The task is to find the biaxial strain in the (0001) plane at which HfNb3WC5 (R3m) has an in-plane stress of 2.844 GPa, within 0.600 GPa. Calculations with PBEsol in VASP 6.6.1 provide the answer. For this task, you pick your runs from -1, -0.5, +0.5 and +1 % and from nothing else.

You start at +1 % and obtain 5.902 GPa. The current value is too high. From physics we know that more stretching needs more tensile stress, so -0.5 % is the sensible next choice. It yields -3.093 GPa. The last two runs, joined by a straight line, suggest about +0.49 %. The closest available choice is +0.5 %, and it yields 3.017 GPa. That meets the target within the tolerance. The search ends here, after three runs.